### Screening crystals of three elements by longitudinal speed of sound

We search among 11 crystals of three elements for one with a longitudinal speed of sound of 6.1 km/s within 0.2 km/s, computing one candidate at a time with r2SCAN in the unnamed code. The table below lists the mean nearest-neighbour distance of each candidate from earlier calculations.

```
candidate  structure  mean nearest-neighbour distance (Å)
MnNiSn      P6_3/mmc                                 2.61
AlCuO2      P6_3/mmc                                 1.87
TaV2B6          R-3m                                 1.94
GaIn5As6        P31m                                 2.56
TaAgO3         Fd-3m                                 2.11
Cu3AsS4        I-42m                                 2.27
AlIn2Sb3        Imm2                                 2.73
MnCo2Si      Heusler                                 2.42
HfTi2C3        P-3m1                                 2.21
HfNbN2         P-6m2                                 2.23
Rb3W2Cl9    P6_3/mmc                                 2.64
```

Among crystals of three elements, a larger mean nearest-neighbour distance has mostly gone together with a lower longitudinal speed of sound in earlier results, and the search makes use of this.

For HfTi2C3, the first candidate, we obtain a longitudinal speed of sound of 8.0 km/s.

This is too high, so we take a crystal with a larger mean nearest-neighbour distance next: GaIn5As6, whose mean nearest-neighbour distance is 2.56 Å. It gives 4.3 km/s.

Drawing a straight line through the last two results, we expect the target at a mean nearest-neighbour distance of about 2.39 Å. The nearest candidate left is MnCo2Si (2.42 Å), which yields 7.3 km/s.

The search ends here without a match. The results so far and the search rule place the wanted mean nearest-neighbour distance between 2.42 Å and 2.56 Å, but none of the untried candidates falls in that range. The closest value comes from MnCo2Si, at 7.3 km/s.